Target: a band gap of 2.8 eV within 0.1 eV for B4C (Cm). Variable: share of C replaced by Ge. Calculations: PBEsol, GPAW 26.7.0. Restriction: the setting is limited to 0, 33.3, 66.7 and 100 %.

Starting at 33.3 %: 2.2 eV. The result falls short of the target. To find the direction, a second run is made at 66.7 %, giving 0.6 eV. The step moved away from the target. Reversing, to 0 %, gives 2.8 eV. That meets the target of 2.8 eV within the tolerance, so no further run is needed.